Using PET-OMat-S in UPET, candidates from 10 films that contain tungsten are calculated in turn to find a surface energy of 3.02 J/m², within 0.06 J/m². From earlier calculations, mean nearest-neighbour distance for each candidate is as follows.

| candidate | crystal structure | film | mean nearest-neighbour distance (Å) |
|---|---|---|---|
| ReW2(001) | Fmmm | 6.6 Å | 2.661 |
| WMo2Si6(001) | C222 | 6.6 Å | 2.544 |
| VW2Si6(001) | Immm | 9.5 Å | 2.541 |
| Zr3RuW2Si3(010) | Amm2 | 18.3 Å | 2.599 |
| TaW3Mo(010) | Fmm2 | 4.5 Å | 2.604 |
| W2MoSi6(001) | Immm | 9.7 Å | 2.573 |
| TiWPC(11-20) | R3m | 7.8 Å | 2.180 |
| Nb2WMo2(0001) | R-3m | 9.2 Å | 2.659 |
| AlWCN(11-20) | P3m1 | 4.7 Å | 1.909 |
| Nb2W5(001) | C2/m | 10.5 Å | 2.672 |

Guide for the choice: in earlier results for films that contain tungsten, mean nearest-neighbour distance and surface energy mostly rise together, a larger mean nearest-neighbour distance with a higher surface energy.

Starting with WMo2Si6(001): 1.75 J/m².

Since the value is too low, Nb2W5(001) is tried next for its larger mean nearest-neighbour distance of 2.672 Å. It gives 3.24 J/m².

A straight line through the last two results puts the target at a mean nearest-neighbour distance of about 2.653 Å. Of those left, Nb2WMo2(0001) comes nearest (2.659 Å) and gives 3.14 J/m².

Since the value is too high, TaW3Mo(010) is tried next for its smaller mean nearest-neighbour distance of 2.604 Å. It gives 2.83 J/m².

Ending the search here. From the results so far and the guiding rule, the wanted crystal should have its mean nearest-neighbour distance between 2.604 Å and 2.659 Å. No candidate left untried falls between these values. Closest so far: Nb2WMo2(0001) at 3.14 J/m².